# Finding the biaxial strain in its plane that gives BN (single layer) the wanted minimum optical phonon frequency

This entry searches for the biaxial strain in its plane at which the minimum optical phonon frequency of BN (single layer) is 891.12 cm⁻¹, allowing 0.70 cm⁻¹. Tersoff calculations in LAMMPS 22 Jul 2025 supply the values. Runs are possible only at the following settings: 0, +0.75, +1.5 and +3 %.

The first run, at 0 %, gives 882.64 cm⁻¹. The value from the first run, taken at an end of the range, was too low. The settings left to try all lie on the same side of it. Of these, +0.75 % is next, with a result of 887.34 cm⁻¹.

A straight line through the last two runs reaches the target at about +1.35 %. The nearest available setting is +1.5 %, which gives 891.07 cm⁻¹. The target of 891.12 cm⁻¹ is now met within the tolerance, so the search ends after three runs.